Using VASP with HSE06, we calculate the electron affinity of 13 single layers that contain sulfur one at a time until one comes within 0.040 eV of 5.128 eV. The structures used here come from a prior relaxation with r2SCAN. Earlier calculations give the band gap of each candidate, as listed below.

| candidate | band gap (eV) |
|---|---|
| Sc2Pb2S5 | 1.157 |
| ZrHf2TiS8 | 1.660 |
| Hf3TiS8 | 1.675 |
| Sc2Sn2S5 | 0.598 |
| PtS2 | 2.673 |
| BiSbTe2S | 1.196 |
| Zr3TiS8 | 1.639 |
| Zr2HfTiS8 | 1.657 |
| Sc2Ge2S5 | 1.446 |
| GeSnSe2S2 | 1.162 |
| HfSn3Se2S6 | 1.278 |
| SnS2 | 2.486 |
| Zr2Se3S | 1.411 |

For single layers that contain sulfur, a larger band gap has mostly gone along with a smaller electron affinity in earlier results. That trend guides which candidate to try. Starting with SnS2, the calculation gives 4.917 eV. The last result is too low, which points to a crystal with a smaller band gap. For Hf3TiS8, with 1.675 eV, we get 5.152 eV. That settles it: this is the crystal the search set out to find.